# The minimum direct gap of crystals that contain antimony and a search for a set value

We look for a crystal among 8 crystals that contain antimony with a minimum direct gap of 0.801 eV. A result within 0.080 eV counts. Each candidate is calculated on its own with AM05 in SIESTA. The structures used here come from an earlier relaxation with PBE.

The mean atomic mass of each candidate is already known. It is listed below.

| candidate | structure | mean atomic mass (u) |
|---|---|---|
| NbCu2SbO6 | R-3 | 44 |
| Al3SbAs2 | Pm | 59 |
| Na2NbSbO6 | R-3 | 36 |
| Li2NbSbO6 | R3 | 32 |
| Al2InSb3 | P3m1 | 89 |
| Al3Sb2As | P-4m2 | 67 |
| NbSbH2O6 | R-3 | 31 |
| Al4SbAs2P | R3m | 51 |

Earlier results for crystals that contain antimony show a trend. Those with a higher mean atomic mass mostly have a smaller minimum direct gap. I used this to choose the next candidate.

1. Our first candidate is Al3SbAs2, with a calculated minimum direct gap of 0.958 eV.
2. Since the result is too high, we look for a higher mean atomic mass. Al3Sb2As has 67 u. Its result is 0.797 eV.

It meets the target within the tolerance. The search needed two runs to find this crystal.